Which of the crystals that contain lead meets a target longitudinal speed of sound

Among 10 crystals that contain lead, one with a longitudinal speed of sound of 3.6 km/s within 0.1 km/s is the goal. We compute the longitudinal speed of sound candidate by candidate with r2SCAN in VASP 6.6.1.

The table below collects the volume per atom of every candidate, taken from earlier calculations.

```
candidate                  volume per atom (Å³)
HfPbO3 (cubic perovskite)                 13.88
SnPb3S4 (Cmmm)                            26.16
Nb6SiPb (Pm-3)                            18.15
Pb2SeS (R-3m)                             28.04
PbO2 (Pbcn)                               13.77
MgPbP2 (I-42d)                            26.41
Pb6SeS5 (P-3m1)                           27.11
Sn3PbSe3S (P4/mmm)                        27.13
NbAlPb2O6 (Fm-3m)                         12.07
TaAlPb2O6 (P4/mmm)                        12.24
```

The search draws on a trend among crystals that contain lead: in earlier results, those with a larger volume per atom mostly show a lower longitudinal speed of sound. The first candidate is PbO2, and its longitudinal speed of sound is 4.4 km/s. That is too high, so the next candidate has a larger volume per atom: Nb6SiPb, at 18.15 Å³. It gives 5.3 km/s. Contrary to the rule of thumb, Nb6SiPb takes the result further from the target. The volume per atom evidently does not decide everything, and we continue. Since the value is too high, the search moves to Pb2SeS, whose volume per atom is larger at 28.04 Å³. Its result is 3.6 km/s. This meets the target of 3.6 km/s, so this crystal is the one sought.